## Search among crystals that contain scandium for a specified formation energy

The aim is to identify which of 10 crystals that contain scandium has a formation energy of -2.120 eV/atom, within 0.090 eV/atom. The formation energy is calculated for one candidate at a time with MACE-MPA-0 in MACE 0.3.16. The mean nearest-neighbour distance of each candidate is known from earlier calculations and is listed below.

```
candidate             mean nearest-neighbour distance (Å)
KScSn2O6 (Amm2)                                    2.1111
ScRhS (half-Heusler)                               2.6047
Y3ScO6 (Cm)                                        2.1927
Sc3BiO6 (R32)                                      2.1234
ScAlInN3 (P3m1)                                    2.1876
BaSc2SnO6 (R32)                                    2.0692
MgScAu6 (P-6m2)                                    2.9335
YScIn2O6 (P-3m1)                                   2.1522
BaSc2NbO6 (R32)                                    2.0286
YSc6InN8 (Pmm2)                                    2.2544
```

The choice of candidates is guided by earlier results for crystals that contain scandium, in which a larger mean nearest-neighbour distance mostly goes with a higher formation energy.

BaSc2NbO6 was calculated first and yielded -2.992 eV/atom.

To bring the value up, the next pick had a larger mean nearest-neighbour distance. It was YSc6InN8, whose mean nearest-neighbour distance was 2.2544 Å, and the result was -1.621 eV/atom.

A linear estimate from the last two points places the target near a mean nearest-neighbour distance of 2.1722 Å. The closest remaining candidate is ScAlInN3, at 2.1876 Å, which yielded -0.907 eV/atom.

This step, with ScAlInN3, went the wrong way despite the rule of thumb, and the mean nearest-neighbour distance alone clearly does not settle the matter. The search is continued. As the last result is too high, BaSc2SnO6, with a smaller mean nearest-neighbour distance (2.0692 Å), was calculated next and gave -2.770 eV/atom.

A straight line through the last two results put the target at a mean nearest-neighbour distance of about 2.1105 Å. Of the remaining candidates, KScSn2O6 came nearest (2.1111 Å) and gave -2.087 eV/atom.

The value falls within the tolerance, so the search was stopped at this crystal.